How the maximum zone-centre phonon frequency without LO shift of InAs (zinc blende) responds to biaxial strain in the (001) plane

At which biaxial strain in the (001) plane does InAs (zinc blende) have a maximum zone-centre phonon frequency without LO shift of 196.93 cm⁻¹, to within 0.50 cm⁻¹? We address this with PBE calculations in GPAW 26.7.0. Only the settings -2, -1, 0, +1 and +2 % were available for the runs.

We begin at -2 %. The result is 206.52 cm⁻¹. Since the first setting lies at one end of the range, a result that is too high leaves only one side open. The search moves to -1 %. This run gives 203.31 cm⁻¹. The last two runs suggest, on a straight line, a setting of about +1.0 %. The closest available choice is +1 %, which gives 198.68 cm⁻¹. A linear estimate from the last two points puts the target near +1.8 %. We run at +2 %, the closest setting available. The result is 196.78 cm⁻¹. The target is reached at +2 %, with 196.78 cm⁻¹. In total, four runs were made.

The following table repeats each run from the text above in sequence.

| strain (%) | max. phonon at Γ, no LO shift (cm⁻¹) |
|---|---|
| -2 | 206.52 |
| -1 | 203.31 |
| 1 | 198.68 |
| 2 | 196.78 |